For Sn4TeSeS2 (C2/m), I want to know at which biaxial strain in the (100) plane the mean nearest-neighbour distance equals 2.9260 Å to within 0.0020 Å. I run VASP with r2SCAN at a series of settings to find out. I can only run calculations at the following settings: -0.5, 0, +0.5 and +1 %.

At +0.5 % I get 2.9316 Å. The value so far was too high. Since stretching a crystal usually moves its atoms apart, I moved to -0.5 %, on the side this points to, and obtained 2.9106 Å. Drawing a straight line through the last two results, I estimate the target at roughly +0.23 %. I ran the closest available setting, 0 %, and got 2.9221 Å. The results for 0 % and +0.5 %, two neighbouring settings, bracket the target of 2.9260 Å, but both are outside the tolerance, so the search ends without a match. My closest result is 2.9221 Å, for 0 %. A straight line between the two results meets the target at about +0.21 %.

The table below lists all the runs I have described so far, in the order I made them.

```json
[
  {"strain (%)": 0.5, "mean nearest-neighbour distance (Å)": 2.9316},
  {"strain (%)": -0.5, "mean nearest-neighbour distance (Å)": 2.9106},
  {"strain (%)": 0, "mean nearest-neighbour distance (Å)": 2.9221}
]
```